**Search over share of N replaced by C for a target lattice parameter c of NbN (NiAs type)**

This search looks for the share of N replaced by C at which NbN (NiAs type) reaches a lattice parameter c of 5.451 Å, within 0.010 Å. I ran the calculations with PBEsol in VASP. Only the settings 0, 33.3, 66.7, 83.3 and 100 % are open to me for calculations.

At 0 %, the first result was 5.506 Å. I started at the end of the available range and got a value that was too high. That leaves only the settings on one side, and I continued with 66.7 %, which gave 5.370 Å. The linear estimate from the two latest runs is 27 %. Taking the nearest setting, 33.3 %, I obtained 5.445 Å. The result lies within the tolerance of the target, so no further runs are needed.